Finding a target band gap among crystals that contain cadmium

Calculations with PBE+SOC in GPAW are used to identify which of 11 crystals that contain cadmium reaches a band gap of 1.116 eV, within 0.040 eV, by taking the candidates one at a time. It should be kept in mind that the geometries come from a prior relaxation with PBEsol.

For each candidate, the mean atomic mass is known in advance, as shown in the following table.

| candidate | structure | mean atomic mass (u) |
|---|---|---|
| CdSnSb2 | I-42d | 118.7 |
| TiZnCdSe4 | I-4 | 77.4 |
| BaCd2As2 | P-3m1 | 102.4 |
| CdS | zinc blende | 72.2 |
| CdZnS2 | P3m1 | 60.5 |
| Ti2CdSi | Pmmm | 59.1 |
| SrCd2As2 | P-3m1 | 92.5 |
| CdSiSb2 | P4/mmm | 96.0 |
| Cd3Te2Se | P-3m1 | 111.9 |
| CdCuAg | Imma | 94.6 |
| CdSnP2 | I-42d | 73.3 |

The choice of candidates is guided by what earlier results show for crystals that contain cadmium, namely that those with a higher mean atomic mass mostly have a smaller band gap.

The first candidate is TiZnCdSe4, and its band gap comes out as 0.784 eV.

The result falls short of the target. We therefore choose CdZnS2, with its lower mean atomic mass of 60.5 u, and the calculation gives 1.415 eV.

From the last two points, a straight line reaches the target at a mean atomic mass of about 68.5 u. We therefore calculate CdS, whose mean atomic mass of 72.2 u is closest, and obtain 1.110 eV.

This crystal is therefore the one the search was looking for.